The target is a minimum direct gap of 3.07 eV, within 0.10 eV, among 10 crystals that contain gallium. Each candidate is calculated in turn with AM05, using SIESTA 5.4.2. All structures were first relaxed with PBEsol. For every candidate the mean atomic mass is already available:

```
candidate	mean atomic mass (u)
AlGa2N3 (Cm)	34.74
YAl2GaN4 (Pmmm)	33.58
BaAlGaO3F2 (P-62c)	40.00
ScAl2GaN4 (Cm)	28.08
Y2GaN3 (P3m1)	48.26
AlGaO3 (R-3c)	28.94
Y2ScGaN4 (R-3m)	43.56
YAl2GaN4 (Cm)	33.58
Al2GaP2N (Imm2)	33.27
Ga3In2As5 (C2)	81.34
```

Within crystals that contain gallium, earlier results link a higher mean atomic mass to a smaller minimum direct gap in most cases, which guides the choice of candidates.

For AlGa2N3, the first candidate, the calculation gives 2.68 eV.

With the result too low, ScAl2GaN4 is chosen for its lower mean atomic mass of 28.08 u. It returns 3.33 eV.

From a linear estimate the target lies near a mean atomic mass of 30.74 u. Among the candidates left, AlGaO3 at 28.94 u is closest. It returns 3.03 eV.

This crystal matches the target of 3.07 eV and is the one that was looked for. The search ends after three runs.